# Which share of Al replaced by Cu gives Al (fcc) the wanted shear modulus

We searched for the share of Al replaced by Cu that gave Al (fcc) a shear modulus of 44.5 GPa, within 0.9 GPa. The calculations used r2SCAN in the unnamed plane-wave code. Runs were possible only at 0, 25, 75 and 100 %.

At 0 %, the first run gave 39.1 GPa. The first run sat at the edge of the available settings, and its value came out too low. That left one side to search. 75 % came next and gave 52.5 GPa. We drew a straight line through the last two results. It hit the target near 30 %. We ran the closest setting, 25 %, and got 45.0 GPa. The target of 44.5 GPa was met at 25 %, with 45.0 GPa. That took three runs.